**Looking through crystals that contain oxygen for a suitable minimum direct gap**

The question here is which of 11 crystals that contain oxygen has a minimum direct gap of 1.604 eV, within 0.200 eV. The minimum direct gap is calculated one candidate at a time with LDA in GPAW 26.7.0. Before these calculations, the crystal structures were relaxed with PBEsol, which is another method.

The table below lists the known mean atomic mass for each of the candidates.

| candidate | structure | mean atomic mass (u) |
|---|---|---|
| Hf2GeSnO8 | Immm | 56.36 |
| NaAgH2O2 | Pma2 | 27.48 |
| Na2TaNbO6 | Pmm2 | 41.58 |
| Au8SO3 | P-42m | 137.98 |
| BaSrTi2O6 | Fm-3m | 41.67 |
| ZnCO3 | R-3c | 25.08 |
| SiO2 | Cmce | 20.03 |
| Ta2O5 | Pbam | 63.13 |
| HfWO5 | Pmc2_1 | 63.19 |
| LaYAl2O6 | Imm2 | 37.78 |
| Hf3TiO8 | Immm | 59.28 |

Earlier results for crystals that contain oxygen show that those with a higher mean atomic mass mostly have a lower value of the minimum direct gap. This was used to guide the choice of candidates.

Starting with HfWO5, the minimum direct gap comes out as 0.600 eV. The value is too low. The next choice is therefore BaSrTi2O6, which has a lower mean atomic mass of 41.67 u, and its result is 1.770 eV. This matches the target of 1.604 eV within the tolerance, so the search among the crystals ends here.